Which of 12 crystals of space group R3m reaches a volume per atom of 27.6 Å³, within 0.5 Å³? We answer this with PBE+D3(BJ) in SIESTA, calculating one candidate at a time. The mean atomic mass is available in advance for every candidate and appears in the table below.

| candidate | mean atomic mass (u) |
|---|---|
| CdHgTeSe | 130 |
| Cd2TeSe | 108 |
| ZnS | 49 |
| GaIn4Sb3P2 | 96 |
| Al2SeS | 41 |
| In2SeS | 85 |
| GaInSe2 | 86 |
| In5As4P | 90 |
| Ga5As4P | 68 |
| Ga2SeS | 63 |
| Ga4BAs5 | 66 |
| InBAsP | 58 |

The search draws on a trend from earlier results: crystals of space group R3m with a higher mean atomic mass mostly have a larger volume per atom.

First, we calculate CdHgTeSe and obtain 32.1 Å³. Since the value is too high, we move to a lower mean atomic mass and calculate Cd2TeSe (108 u), which yields 31.2 Å³. Too high, so we choose In2SeS, whose mean atomic mass is lower at 85 u. Its result is 28.1 Å³. The result falls within the tolerance of the target, so this crystal is the one sought, found after three runs.